Finding a given electron affinity within films that contain oxygen

Which of 8 films that contain oxygen has an electron affinity of 4.60 eV, within 0.06 eV? The electron affinity is calculated with r2SCAN in VASP, one candidate at a time. The crystal structures were relaxed beforehand with PBE. For each candidate, the band gap from earlier calculations is as follows:

| candidate | crystal structure | film | band gap (eV) |
|---|---|---|---|
| MgGeO3(100) | C2/m | 11.6 Å | 2.246 |
| Si3GeO8(100) | Cmmm | 9.1 Å | 3.539 |
| VAlO4(100) | I-4m2 | 7.4 Å | 1.572 |
| SiCO4(110) | C222_1 | 4.5 Å | 7.146 |
| ZnO(110) | rock salt | 10.7 Å | 0.261 |
| CdSnO3(100) | C2/m | 5.8 Å | 1.395 |
| HfTiO4(010) | P2_1/c | 9.5 Å | 3.319 |
| SiO2(001) | P4_12_12 | 5.3 Å | 3.930 |

In earlier results for films that contain oxygen, those with a larger band gap mostly have a smaller electron affinity. The choice of candidate follows this trend.

The search starts with ZnO(110), which gives 4.95 eV.

Since the result lies above the target, CdSnO3(100) comes next, with a larger band gap of 1.395 eV. Its value is 5.91 eV.

Against the rule of thumb, CdSnO3(100) lands further from the target. The band gap alone does not decide the outcome, and the search continues. A larger band gap should lower the result, so HfTiO4(010) (3.319 eV) follows and gives 4.63 eV.

This crystal is the one sought, and the search ends.